## The mean nearest-neighbour distance of crystals of two elements: picking a crystal that meets a target

The task: among 11 crystals of two elements, find one with a mean nearest-neighbour distance of 2.370 Å, give or take 0.020 Å. Each candidate is calculated separately with SCAN, using GPAW.

The table below gives the mean atomic mass of each candidate, which is known beforehand.

| candidate | structure | mean atomic mass (u) |
|---|---|---|
| AgBr | rock salt | 94 |
| SiPb2 | fluorite | 147 |
| CuIr | WC type | 128 |
| NiHg | CsCl type | 130 |
| CdTe | wurtzite | 120 |
| LiS | P-62m | 20 |
| Si3C | P3m1 | 24 |
| HgTe | zinc blende | 164 |
| HgSe | zinc blende | 140 |
| VPd3 | Cu3Au type | 93 |
| LiCl | rock salt | 21 |

This trend holds for crystals of two elements in earlier results: a higher mean atomic mass mostly comes with a larger mean nearest-neighbour distance. It helps us decide which candidate to try.

1. As a first try we take AgBr. The calculated mean nearest-neighbour distance is 2.890 Å.
2. Since the result exceeds the target, the next candidate has a lower mean atomic mass. This is LiS (20 u), which gives 2.368 Å.

That matches the target of 2.370 Å, so the search ends with this crystal.